**Tuning the density of CrAs (Pnma) by biaxial strain in the (100) plane**

Calculations with PET-OMat-S in UPET were used to determine at which biaxial strain in the (100) plane the density of CrAs (Pnma) came to 6.987 g/cm³, within 0.010 g/cm³. Runs could be performed only at -2.4, -1.6, -0.8 and 0 %.

The first value obtained, at 0 %, was 6.912 g/cm³. Because stretching a crystal usually lowers its density, and the value obtained so far was too low, the appropriate next setting was -1.6 %. It gave 7.053 g/cm³.

A straight line through the last two runs reached the target at about -0.85 %. The nearest available setting was -0.8 %, which gave 6.985 g/cm³. The search was therefore finished, having reached 6.987 g/cm³ within the tolerance.